Task: find the strain along [0001] under uniaxial stress at which BiFeO3 (R3c) has a transverse strain of 0.237 % (tolerance 0.020 %). Calculations are run with PET-OMat-S in UPET 0.3.1. No settings other than -1.6, -0.8, +0.8 and +1.6 % can be run.

The first run is made at -0.8 %. Result: 0.127 %. Result so far: too low. It is known that a crystal that is stretched in one direction usually shrinks across it. Accordingly, -1.6 % was run next and gave 0.241 %.

The result lies within the tolerance of the target, so the search was ended after two runs. Interpolation between the runs puts the exact value of 0.237 % at about -1.572 %.